Calculations with MEAM, performed with LAMMPS 22 Jul 2025, are used to establish at which biaxial strain in the (001) plane the volume per atom of Pt2Mo (Immm) comes to 15.31 Å³ within 0.03 Å³. The settings open to calculation are restricted to -1.2, 0, +1.2 and +2.4 %.

The starting point is 0 %, for which 14.88 Å³ is found. Because the current result is too low and stretching a crystal usually gives it more volume, the search proceeds to +1.2 %. The value found there is 15.09 Å³. A linear estimate from the last two runs places the target at about +2.5 %. The run is therefore made at +2.4 %, the nearest available setting, and yields 15.32 Å³. This value lies within the tolerance of the target, so the search is concluded after three runs.